## The pressure that gives CaSn2PbO6 (P4/mmm) a chosen change in volume per atom

For CaSn2PbO6 (P4/mmm), the change in volume per atom depends on pressure. The aim is a value of -3.0 %, within 0.3 %. The calculations are done with PBEsol in Quantum ESPRESSO 7.5. The settings at which a calculation may be performed are restricted to 5, 10, 15 and 20 GPa.

The first result is -5.3 %. It comes from the run at 10 GPa. The value is below the target. The direction is not yet known. A second run at 20 GPa gives -9.3 %. A linear estimate puts the target near 4.3 GPa. The nearest setting available is 5 GPa. There the result is -2.8 %. This result is within the tolerance. In total the search used three runs.

Here are all the runs described above. They are listed in the order they were made.

| pressure (GPa) | change in volume (%) |
|---|---|
| 10 | -5.3 |
| 20 | -9.3 |
| 5 | -2.8 |